One candidate at a time, r2SCAN calculations in VASP give the maximum zone-centre phonon frequency without LO shift of 8 crystals with the rock-salt structure that contain oxygen, with the aim of reaching 359 cm⁻¹ within 6 cm⁻¹.

Values of the bulk modulus for all candidates come from earlier calculations and are shown here.

```
candidate	bulk modulus (GPa)
SrO	93.5
CaO	117.1
BaO	75.0
CdO	149.6
NiO	215.8
ZnO	188.3
MgO	171.2
CuO	204.1
```

Since earlier results for crystals with the rock-salt structure that contain oxygen show a higher bulk modulus mostly going with a higher maximum zone-centre phonon frequency without LO shift, the bulk modulus is used to guide the choice. The first result is that of SrO: 217 cm⁻¹. This is too low, so a crystal with a higher bulk modulus is next: MgO, whose bulk modulus is 171.2 GPa. It gives 406 cm⁻¹. According to a straight line through the last two results, a bulk modulus of about 151.9 GPa should meet the target. The closest of the remaining crystals is CdO, with 149.6 GPa, which gives 270 cm⁻¹. For reference, the bulk modulus sought lies in the interval from 149.6 GPa to 171.2 GPa, as follows from the results so far and the rule used to choose candidates. The untried candidates all lie outside this interval. The search therefore closes without a match, and the closest computed value is 406 cm⁻¹, for MgO.